Locating the strain along [110] under uniaxial stress at which CdPbF4 (P4/mmm) attains a prescribed density

This section follows a search for the strain along [110] under uniaxial stress that gives CdPbF4 (P4/mmm) a density of 6.959 g/cm³, within 0.006 g/cm³, the density being calculated with SevenNet-l3i5 in SevenNet. Only the settings -1.5, 0, +1.5 and +3 % are open to calculation, which means that the value in question has to be located within this fixed set.

We begin at 0 %, where the calculation gives 6.918 g/cm³.

It is known that stretching a crystal usually lowers its density. With the current value too low, this fixes the side on which the search must continue, and the run with -1.5 % returned 6.963 g/cm³. That is close enough to 6.959 g/cm³, so no further run is needed.